My target is a mean nearest-neighbour distance of 2.40 Å for RuAs2 (Pnnm), with a tolerance of 0.01 Å. I vary the pressure and calculate each setting with MACE-MPA-0 in MACE 0.3.16. I have set up calculations at 0, 4, 8 and 16 GPa only. Settings between these values are not possible.

My first calculation was at 8 GPa. The result is 2.42 Å.

The value so far was too high. Since pressure usually brings the atoms closer together, I moved to 16 GPa, on the side this points to, and obtained 2.40 Å. With that, the target of 2.40 Å is met within the tolerance, after two runs in total.